Which of 11 crystals that contain gallium has a maximum zone-centre phonon frequency without LO shift of 229 cm⁻¹, within 20 cm⁻¹? We calculate the maximum zone-centre phonon frequency without LO shift with PBEsol in VASP 6.6.1, one candidate at a time.

Here is the mean atomic mass of each candidate. These values are already known.

| candidate | structure | mean atomic mass (u) |
|---|---|---|
| YGa3N4 | P3m1 | 44.26 |
| AlGaInSb3 | Cm | 96.13 |
| GaInO3 | R32 | 46.51 |
| Ga6Sb2AsP3 | P3m1 | 69.14 |
| Al4GaP5 | I-4 | 33.25 |
| GaCuPtAs | P3m1 | 100.82 |
| Ga5SbAs2P2 | Imm2 | 68.22 |
| SrLaGaO4 | I4mm | 51.46 |
| Al2GaSb3 | I-4m2 | 81.49 |
| Ga2HgTe4 | I-4 | 121.49 |
| Zr2GaC | P6_3/mmc | 66.05 |

Among crystals that contain gallium, a higher mean atomic mass mostly goes with a lower maximum zone-centre phonon frequency without LO shift, according to earlier results. That helps us pick the next candidate. We begin with Ga5SbAs2P2 and get 345 cm⁻¹. The result is too high. We move to a higher mean atomic mass and take Al2GaSb3 (81.49 u). It gives 334 cm⁻¹. Too high. The next candidate should have a higher mean atomic mass. We choose AlGaInSb3, whose mean atomic mass is 96.13 u, and get 307 cm⁻¹. We are above the target. So we look for a higher mean atomic mass. GaCuPtAs, at 100.82 u, gives 243 cm⁻¹. That is close enough to 229 cm⁻¹. This crystal is the one we wanted.